Target: mean nearest-neighbour distance of AlCuAsI (single layer) equal to 2.5003 Å ± 0.0010 Å, varying the biaxial strain in its plane. Method: PET-OMat-S, run in UPET 0.3.1. Calculations are available only at the following settings: 0, +1.2, +2.4 and +4.8 %.

Run 1: at +1.2 %, result 2.4840 Å. Present result: too low. Relevant relation: stretching a crystal usually moves its atoms apart. Next setting: +2.4 %. Result at +2.4 %: 2.4886 Å. From the last two runs a linear estimate gives about +5.5 %, so the next run is at +4.8 %, the nearest setting to it. It returns 2.5002 Å. The deviation from 2.5003 Å is within the tolerance. The search is complete after three runs.